This entry identifies which of 15 crystals that contain silicon has an effective electron mass of 0.570 mₑ, within 0.020 mₑ. It calculates the effective electron mass for one candidate at a time with mBJ in VASP 6.6.1. The geometries rest on a prior relaxation with PBEsol, a different method from the one used for the values.

Each candidate already has a calculated minimum direct gap from earlier work, listed here:

```
candidate	structure	minimum direct gap (eV)
SiGePb2O8	Cmm2	0.82
Zr2HfSiO8	P-4m2	3.24
Si3GeP4SeO	P1	1.69
HfSi3O8	C222	6.33
SnSiO4	Pmn2_1	3.48
SiGe4Sn	C2	0.84
ZnSiN2	Pna2_1	4.75
Zn2SiGeN4	Pc	3.95
Si3Ge3N8	P-6	4.47
ZnSiAs2	I-42d	1.77
Hf2TiSiO8	I-4m2	4.83
Si2SnCO8	Imm2	3.96
Mg2SiSnN4	I-4	3.58
Ge2SiN4	P2_1/m	4.33
SiO2	P3_221	8.60
```

For crystals that contain silicon, earlier results link a larger minimum direct gap to a larger effective electron mass in most cases. The choice of the next candidate follows this trend. The first result, for HfSi3O8, is 0.520 mₑ. The value is too low, so SiO2, with a larger minimum direct gap of 8.60 eV, comes next and gives 0.572 mₑ. The search ends here, after two runs, with this crystal as the answer.